## Search over the shear strain between [010] and [100] for a target mean nearest-neighbour distance in Cu3Ag3Sn2 (Pm)

Calculations with PBEsol (VASP 6.6.1) are used to find the shear strain between [010] and [100] that brings the mean nearest-neighbour distance of Cu3Ag3Sn2 (Pm) to 2.721 Å, within 0.001 Å. Calculations are available only at the following settings: 0, +1.5, +3 and +4.5 %.

The search starts at 0 %, giving 2.736 Å. With the first result, obtained at the end of the range, exceeding the target, the remaining candidates all lie on one side. +3 % follows and yields 2.727 Å. A linear fit to the two most recent results places the target near +5.0 %. At +4.5 %, the nearest setting available, the result is 2.721 Å. The target of 2.721 Å is thus reached within tolerance after three runs.